The aim is to find, among 11 crystals that contain barium, one with a shear modulus of 47 GPa, within a tolerance of 2 GPa. The calculations use MACE-MPA-0 in MACE 0.3.16 and are done one candidate at a time. We already have the formation energy of every candidate from earlier calculations. These values are:

```
candidate      structure  formation energy (eV/atom)
KBaNaSnO4            P-1                       −1.89
Ba4BiSb2AsO12     I4/mmm                       −2.11
BaFeCoAs2          I-4m2                       −0.58
Ba3Ru2O7          I4/mmm                       −2.03
BaSrHfSnO6      P4_2/mmc                       −2.93
Ba2ZnBiAs           Ima2                       −0.81
BaAgBi          P6_3/mmc                       −0.67
Ba2Mg             I4/mcm                        0.01
Ba3ZrRu2O9        P4/mmm                       −2.36
BaLa2ZrO6         P2_1/c                       −3.30
BaYAg2O5          P4/mmm                       −1.65
```

Earlier results for crystals that contain barium show that those with a higher formation energy mostly have a lower shear modulus. This guides the choice of the next candidate. The search begins with BaAgBi, and the result is 20 GPa. Too low. Moving to a lower formation energy, the search takes BaYAg2O5, at −1.65 eV/atom, which returns 28 GPa. Since the value falls short of the target, Ba3ZrRu2O9 was taken next because of its lower formation energy of −2.36 eV/atom. The result is 71 GPa. Drawing a straight line through the last two results, we expect the target near a formation energy of −1.96 eV/atom. Ba3Ru2O7, with −2.03 eV/atom, is the nearest remaining candidate and gives 47 GPa. So this is the crystal that was looked for, and no further candidates need to be checked.